### Target mean nearest-neighbour distance: a search among crystals that contain sulfur

Which of the 13 crystals that contain sulfur has a mean nearest-neighbour distance of 2.55 Å, to within 0.02 Å? The mean nearest-neighbour distance is calculated for one candidate at a time with r2SCAN in VASP.

Below, the candidates are listed together with their mean atomic mass, which is known beforehand.

```
candidate,structure,mean atomic mass (u)
MnCdS2,R3m,57.9
Mg6TeSO12,R-3,24.9
Pb4TeSeS2,Fmm2,137.4
AlGaIn2S6,P1,51.9
MgCd4HgSe3S3,Cm,84.0
TiSeS,Cc,53.0
CdZnS2,I-42d,60.5
Mg3ZnSe2S2,P3m1,45.0
Cd3Se2S,Immm,87.9
Mg3TeSeS,P3m1,51.9
MgCdHg2S4,Pmm2,83.3
HfTiS4,P2_1/m,59.1
ZnCu2PbS4,Ama2,66.0
```

The choice of candidate is guided by earlier results for crystals that contain sulfur: in these, the mean atomic mass and mean nearest-neighbour distance mostly rise together, so a higher mean atomic mass points to a larger mean nearest-neighbour distance. For the first candidate, HfTiS4, the result is 2.48 Å. Too low. The next choice is ZnCu2PbS4, whose mean atomic mass of 66.0 u is higher, and it yields 2.34 Å. Against the rule of thumb, ZnCu2PbS4 takes the value further from the target. Clearly the mean atomic mass is not all that matters, and the search goes on. As the value falls short of the target, a crystal with a higher mean atomic mass is chosen next. This is Cd3Se2S, at 87.9 u, and the result is 2.78 Å. Drawing a straight line through the two most recent results points to a mean atomic mass near 76.5 u. We therefore try MgCdHg2S4 (83.3 u) and obtain 2.50 Å. Since the value is too low, MgCd4HgSe3S3 is tried next because of its higher mean atomic mass of 84.0 u. Its result is 2.55 Å. That matches the target within the tolerance, and the search stops.